We want the strain along [001] under uniaxial stress at which Al2CoIr (P4/mmm) has a density of 10.20 g/cm³, give or take 0.01 g/cm³, and find it with PBEsol in VASP 6.6.1. We can run calculations at 0, +1.2, +2.4 and +3.6 % and at no other settings.

We start at +3.6 %, which gives 10.11 g/cm³. The value so far is too low. Since stretching a crystal usually lowers its density, the next run moves to +1.2 %, which gives 10.20 g/cm³. This meets the target of 10.20 g/cm³ within the tolerance, so no further runs are needed.